Using GFN1-xTB in tblite, I searched for the biaxial strain in the (110) plane that brings the maximum zone-centre phonon frequency without LO shift of GaAs (zinc blende) to 219.6 cm⁻¹, within 0.8 cm⁻¹. The settings are limited to -1.5, -0.75, 0, +0.75 and +1.5 %, so any run has to use one of them.

My first run was at 0 %. It gave 212.9 cm⁻¹. The value is too low, and one run alone does not show the direction. A second run at −0.75 % gave 219.6 cm⁻¹. With 219.6 cm⁻¹ at −0.75 %, the target of 219.6 cm⁻¹ is met. The search took two runs.